Adjusting share of Si replaced by Sn to bring SiGe (zinc blende) to a target volume per atom

Target for SiGe (zinc blende): a volume per atom of 24.47 Å³, within 0.40 Å³. I vary the share of Si replaced by Sn and calculate each setting with PET-OMAD-S in UPET 0.3.1. I can only run the calculations at 0, 25, 50, 75 and 100 %.

Run 1, at 100 %, gives 28.51 Å³.

With the first run at an end of the range and its value too high, only settings on one side remain. I tried 75 % and got 26.51 Å³.

The linear estimate from the last two runs is about 49 %. Nearest setting available: 50 %. Result: 24.63 Å³.

The result matches the target of 24.47 Å³ closely enough, so I end the search.